**Screening crystals that contain zinc for a crystal with a given mean nearest-neighbour distance**

Among 16 crystals that contain zinc, we look for one with a mean nearest-neighbour distance of 2.762 Å, to within 0.030 Å. Calculations use PBE in CP2K, one candidate per run.

The table below gives the known mean atomic mass of every candidate.

```
candidate,structure,mean atomic mass (u)
MgZn2Cd2O5,C2/m,46
MgZn4O5,I-4,37
Zn6CdHgSe8,Cm,84
MgZnO2,Cmmm,30
InGaZnO4,R3m,45
ZnPb2TeS2,I4mm,112
Li2ZnSnS4,Pmn2_1,41
MgZn8SnO10,P-4,41
Ti2ZnCdO6,R3,37
Sr2ZnMoO6,Fm-3m,43
ZrZn3,P6_3/mmc,72
MgZnSiO4,C2/m,26
MgZnCd4O6,C2,53
Nb2ZnCdS7,C2,53
Sr2ZnWO6,P2_1/c,52
Zn2AuPd,Heusler,109
```

The choice is guided by earlier results for crystals that contain zinc, where a higher mean atomic mass mostly went along with a larger mean nearest-neighbour distance.

Candidate one: MgZnO2. Result: 1.983 Å. Because the result is too low, Zn6CdHgSe8 is calculated next. Its mean atomic mass of 84 u is higher, and it yields 2.514 Å. A linear estimate based on the last two results gives a mean atomic mass of about 109 u. The closest remaining candidate, Zn2AuPd with 109 u, gives 2.710 Å. The result is below the target, which points to a crystal with a higher mean atomic mass. For ZnPb2TeS2, with a mean atomic mass of 112 u, the value obtained is 2.742 Å. That matches the target within the tolerance. This crystal is the one we were looking for.